Which of 13 crystals that contain oxygen has a mean nearest-neighbour distance of 1.9681 Å, within 0.0100 Å? Candidates are calculated one at a time with rigid-ion Morse in LAMMPS. Already available for every candidate is the mean atomic mass, listed here.

| candidate | mean atomic mass (u) |
|---|---|
| Li2GeO3 (Cmc2_1) | 22 |
| MgZn3GeO6 (R3m) | 35 |
| SiGe2SnO8 (P-1) | 35 |
| Sc2Si2O7 (Fd-3m) | 23 |
| GeSn3O8 (Pmmm) | 46 |
| Mg3ZnO4 (P-43m) | 25 |
| Li8SiGeO8 (Amm2) | 16 |
| Ba2SiO4 (Pnma) | 52 |
| Zr2SiGeO8 (C2/m) | 34 |
| Sr2SiGeO6 (P4/mmm) | 37 |
| SiGe3O8 (Cc) | 31 |
| Si2GeO6 (C2/c) | 25 |
| Ca2ZrTiO6 (I4/m) | 32 |

Earlier results for crystals that contain oxygen show that those with a higher mean atomic mass mostly have a larger mean nearest-neighbour distance. This guides the choice among the candidates. First candidate: Ca2ZrTiO6, with a mean nearest-neighbour distance of 2.0635 Å. The result lies above the target, so the search moves to a lower mean atomic mass. Mg3ZnO4, at 25 u, gives 1.9740 Å. This is the crystal we were looking for, so the search stops here.